### The thickness of a film with (110) faces at which RbBr (rock salt) reaches a target minimum direct gap

The task: find the thickness of a film with (110) faces at which RbBr (rock salt) has a minimum direct gap of 3.790 eV, to within 0.003 eV. We compute with PBEsol in ABINIT. The set of possible settings consists of 4.8, 9.7, 14.5 and 19.4 Å and nothing in between.

We start at 19.4 Å and obtain 3.780 eV.

The first run uses the extreme setting and gives a value that is too low. Only settings on one side remain, so the search moves to 9.7 Å, which gives 3.827 eV.

The runs at 9.7 Å and 19.4 Å bracket the target. We try 14.5 Å in between and obtain 3.788 eV.

We accept this result, since it falls within the tolerance around the target 3.790 eV. The search ends after three runs.